Among 14 crystals of space group Cm that contain nitrogen, we look for one with a refractive index of 2.23 within 0.02, calculating the refractive index with PBE in the unnamed code for one candidate at a time.

Previous calculations already determine the band gap for every candidate, which the table summarises.

| candidate | band gap (eV) |
|---|---|
| ScAl2GaB2N6 | 2.7 |
| YAlGa4N6 | 2.0 |
| Al3GaB2N6 | 3.9 |
| Sc3GaB2N6 | 2.4 |
| ScAl2GaIn2N6 | 1.4 |
| YAlGaN3 | 2.4 |
| Sc2AlGaB2N6 | 2.7 |
| ScAlGa2N4 | 1.9 |
| AlGa4InN6 | 1.5 |
| ScGa2N3 | 2.0 |
| AlGa5N6 | 2.0 |
| YScGa2N4 | 1.3 |
| YGa3N4 | 1.2 |
| Sc2AlGaN4 | 1.0 |

The choice follows a trend from earlier results for crystals of space group Cm that contain nitrogen: where the band gap is larger, the refractive index is mostly lower.

For the first candidate, AlGa5N6, the calculation yields 2.39. This is too high, so we turn to a crystal with a larger band gap: Sc3GaB2N6, with 2.4 eV, which gives 2.66. The rule of thumb fails for Sc3GaB2N6, whose result moves away from the target. Other factors besides the band gap play a part. Since the result is too high, the next candidate has a larger band gap. We choose Al3GaB2N6 (3.9 eV) and obtain 2.23. With this value within the tolerance, the search has found its crystal after three runs.